Problem: find a crystal among 13 crystals that contain molybdenum with an elastic constant C11 of 236.3 GPa, within 9.0 GPa. Method: calculate the elastic constant C11 with MACE-MPA-0 in MACE, candidate by candidate. The table below lists the volume per atom of every candidate, taken from earlier calculations.

| candidate | structure | volume per atom (Å³) |
|---|---|---|
| Al2RhMo | P4/mmm | 14.02 |
| Sr3VMoO7 | I4mm | 13.73 |
| TiCo4Mo | R-3m | 12.38 |
| V3Al2MoN2 | P3m1 | 11.86 |
| V6Mo | R-3 | 13.70 |
| W4Mo3 | I4mm | 16.26 |
| Mo5Ge6Pb | P3m1 | 19.35 |
| HfMoC | P3m1 | 13.67 |
| TaMo3Si4Ge4 | I4mm | 14.58 |
| Zn12WMo | R-3m | 16.24 |
| Ag4Mo | I4/m | 17.46 |
| Ti2NiMo | P4/mmm | 14.84 |
| MnMoAsP | P3m1 | 14.21 |

In crystals that contain molybdenum, as earlier results show, the elastic constant C11 is mostly lower where the volume per atom is larger. This points to which candidate to take.

We begin with TiCo4Mo. Its elastic constant C11 comes out as 302.3 GPa. To bring the value down, we pick a crystal whose volume per atom is larger: V6Mo, at 13.70 Å³. The result is 239.2 GPa. No further crystals need to be checked, since this one is within the tolerance of the target.